The question for HfS2 (CdI2 type) is at which strain along [1-100] under uniaxial stress its transverse strain reaches -0.160 %, within 0.030 %. We answer it with PBE+D3(BJ) calculations in GPAW. For this study, runs are limited to -2, -1, +1 and +2 %, with nothing in between.

Our first run is at -2 %. It comes out at 0.354 %. So far the result is too high. We know that a crystal that is stretched in one direction usually shrinks across it, so that points to -1 % as the next setting. It gives 0.176 %.

A straight line through the last two runs reaches the target at about +0.9 %. The nearest available setting is +1 %, which gives -0.171 %. The search ends here, since this is within the tolerance. Total: three runs.